Among 9 crystals of space group R-3m, I searched for one whose maximum zone-centre phonon frequency without LO shift is 1418.6 cm⁻¹ to within 50.0 cm⁻¹. Each candidate was calculated separately with PBEsol+D3(BJ) in SIESTA. The mean nearest-neighbour distance of each candidate is known from earlier calculations and is listed below.

| candidate | mean nearest-neighbour distance (Å) |
|---|---|
| Sb2Te3 | 3.027 |
| BaCaC2O6 | 1.563 |
| LaAgF4 | 2.380 |
| MgI2 | 2.896 |
| BaZnC2O6 | 1.535 |
| RbLaF4 | 2.421 |
| BaCdC2O6 | 1.559 |
| Bi2Te2S | 2.988 |
| Mg2SeS | 2.623 |

For crystals of space group R-3m, earlier results show that a larger mean nearest-neighbour distance mostly goes with a lower maximum zone-centre phonon frequency without LO shift, and I choose the next candidate on that basis.

I started with RbLaF4 and obtained 432.1 cm⁻¹. To bring the value up, I picked BaZnC2O6, with a smaller mean nearest-neighbour distance (1.535 Å), and got 1433.7 cm⁻¹. With this result inside the tolerance, I have found the crystal, after two runs.